Calculations with rigid-ion Morse in LAMMPS 22 Jul 2025 are used to find at which biaxial strain in the (001) plane the volume per atom of ZrTiO4 (I-4m2) comes to 12.80 Å³, within 0.02 Å³. Runs are possible only at -3, -2, -1 and 0 %.

The first run, at 0 %, gives 12.91 Å³.

The last result is too high, and stretching a crystal usually gives it more volume. The next setting is −2 %. It yields 12.68 Å³.

A straight line through the last two runs reaches the target at about −1.0 %. The nearest available setting is −1 %. It gives 12.79 Å³.

The target is met within the tolerance, and the search is complete.